We look among 14 crystals of space group P4/mmm that contain nitrogen for a Young's modulus of 150 GPa, within 10 GPa. The Young's modulus is computed for a single candidate at a time, using PET-OMat-S in UPET 0.3.1. Earlier calculations supply one number per candidate: its formation energy. The table gives these numbers.

| candidate | formation energy (eV/atom) |
|---|---|
| ZrTi3Nb2N6 | −1.47 |
| Cd2Cu2N | 0.35 |
| Sc3GaN4 | −1.45 |
| ZrCrN2 | −1.06 |
| TaNbCN | −0.77 |
| TiCrN2 | −1.10 |
| BaNa2BrN | −0.70 |
| NbMoN2 | −0.51 |
| HfTiV2C2N2 | −0.97 |
| InCo6BiN2 | 0.08 |
| Mn6PtIrN2 | −0.33 |
| HfCrN2 | −1.12 |
| NbAlCN | −0.53 |
| Ni2CN | 0.82 |

Among crystals of space group P4/mmm that contain nitrogen, a higher formation energy mostly goes with a lower Young's modulus, according to earlier results. The search uses this to pick the next candidate. For HfCrN2, the first candidate, the Young's modulus is 323 GPa. Too high. Mn6PtIrN2 has a higher formation energy, namely −0.33 eV/atom, so it comes next. It gives 146 GPa. That is close enough to 150 GPa. The search among the crystals ends here.